## Finding the thickness of a film with (110) faces at which PbS (rock salt) reaches a target band gap

The band gap of PbS (rock salt) should come to 2.72 eV, within 0.09 eV. Calculations in GPAW with GLLB-SC show at which thickness of a film with (110) faces this happens. These calculations use structures relaxed earlier with PBEsol. Runs are possible only at 4.2, 8.3, 12.5 and 16.7 Å.

The first run, at 16.7 Å, gives 1.81 eV. The first run sits at an end of the available range, and its value is too low. This leaves settings on one side only. The next run uses 12.5 Å and gives 2.09 eV.

The change points the right way but falls short. We continue to 4.2 Å and get 3.53 eV. The runs at 4.2 Å and 12.5 Å enclose the target. Between them lies 8.3 Å, which gives 2.67 eV. The result is close enough to the target of 2.72 eV. The search stops here.